We look among 10 crystals of space group I-4m2 for one whose maximum zone-centre phonon frequency without LO shift equals 405 cm⁻¹ to within 6 cm⁻¹. Each candidate in turn receives a PBEsol calculation in VASP. The following table gives, for every candidate, the bulk modulus known from earlier calculations.

| candidate | bulk modulus (GPa) |
|---|---|
| Zn4CdSe3S2 | 67.34 |
| GaIn2P3 | 71.52 |
| In2AgAsSe2 | 54.33 |
| KMnAgS2 | 34.09 |
| Al2InAsP2 | 75.12 |
| AlIn4P5 | 70.58 |
| GaIn4As4P | 59.80 |
| ZrHfO4 | 190.33 |
| Al2InSbAs2 | 59.70 |
| Mg2ZnTe3 | 40.40 |

For crystals of space group I-4m2, previous results indicate that bulk modulus and maximum zone-centre phonon frequency without LO shift mostly rise together, so that a higher bulk modulus points to a higher maximum zone-centre phonon frequency without LO shift. This serves as a guide in the search.

We take Al2InAsP2 first and obtain a maximum zone-centre phonon frequency without LO shift of 418 cm⁻¹. The value lies above the target. We therefore choose AlIn4P5, with a lower bulk modulus of 70.58 GPa, and obtain 406 cm⁻¹. With this crystal the search reaches its goal. It takes two runs in all.